This section determines, by Stillinger-Weber calculations in LAMMPS 22 Jul 2025, the biaxial strain in the (0001) plane for which the mean nearest-neighbour distance of CdHgTeSe (P3m1) is 2.6504 Å, within 0.0010 Å. Runs are restricted to the settings -3, -2, -1 and 0 %.

The search begins at 0 %, where the result is 2.6719 Å.
At this stage the result was too high. It is known that stretching a crystal usually moves its atoms apart. Accordingly, the search moved to −2 %, where the calculated value was 2.6576 Å.
A straight line through the last two runs reaches the target at about −3.0 %. The nearest available setting, −3 %, gives 2.6511 Å.
As this is within the tolerance of the target value, no further runs were made. The search required three runs.